At which biaxial strain in the (001) plane does Ni3Pt3SiGe2 (Pm) have a density of 13.16 g/cm³? Tolerance 0.02 g/cm³. Runs use PBEsol in Quantum ESPRESSO 7.5. The available settings are -4.5, -3, -1.5 and 0 %. Nothing in between can be run.

First calculation at -3 % gives 13.29 g/cm³.

-1.5 % is next, because stretching a crystal usually lowers its density and the value so far is too high. It gives 13.15 g/cm³. This meets the target of 13.16 g/cm³. Done after two runs.